At which pressure does the lattice parameter a of MoB2 (P6_3/mmc) reach 2.948 Å, within 0.003 Å? I answer this with PBEsol calculations in Quantum ESPRESSO 7.5. Runs are available at 0, 4, 8 and 16 GPa and at no other settings.

The first run, at 8 GPa, gives 2.972 Å. My current result is too high, and pressure usually shortens the lattice parameters. I therefore chose 16 GPa and obtained 2.948 Å. That is within the tolerance, so the search ends here.